Control of the volume per atom of MoPb2 (P6_422) by strain along [1-100] under uniaxial stress

Using VASP with PBE, we search for the strain along [1-100] under uniaxial stress that brings the volume per atom of MoPb2 (P6_422) to 22.404 Å³ within 0.010 Å³. Calculations are available only at -2.25, -1.5, -0.75 and 0 %.

At 0 %, the result is 22.550 Å³. The value is too high. Since stretching a crystal usually gives it more volume, the next setting is −1.5 %, which gives 22.410 Å³. This is within tolerance, and the search ends.